At which biaxial strain in the (001) plane does the mean nearest-neighbour distance of SiGe (I-4m2) reach 2.375 Å, within 0.001 Å? I answer this with PET-OMAD-S calculations in UPET. Runs are possible at -2.4, -1.6, -0.8 and 0 %, and at no settings outside this list.

At 0 %, the first calculation yields 2.389 Å. At this point the result was too high. It is known that stretching a crystal usually moves its atoms apart, so the next run used -1.6 % and gave 2.375 Å. The search is complete after two runs, as the result falls within the tolerance.